Goal: find the strain along [1-100] under uniaxial stress at which the density of SrZn2Sb2 (P-3m1) reaches 5.828 g/cm³, within 0.005 g/cm³. Calculations with PBEsol in VASP 6.6.1 answer this. The settings open to us are limited to -1.2, 0, +1.2 and +2.4 %.

A first calculation at 0 % yields 5.797 g/cm³. Stretching a crystal usually lowers its density. With the current value too low, that points to -1.2 %, which gives 5.828 g/cm³. Target reached within the tolerance after two runs, so no further runs are needed.